**Search over strain along [100] under uniaxial stress for the target minimum direct gap of BaPb3O4 (I4mm)**

Runs with HSE06 in the unnamed plane-wave code determine at which strain along [100] under uniaxial stress the minimum direct gap of BaPb3O4 (I4mm) equals 3.257 eV, within 0.010 eV. A relaxation with r2SCAN precedes these calculations and supplies the crystal structures. For this question, the workflow performs runs at -0.75, 0, +0.75 and +1.5 % and at no intermediate setting.

We start at +0.75 % and obtain 3.124 eV. Too low, and with only one run the right direction is unclear, so we probe -0.75 %, which returns 3.260 eV.

With the result inside the tolerance around the target of 3.257 eV, the search finishes after two runs. Interpolating between the runs puts exactly 3.257 eV at about -0.717 %.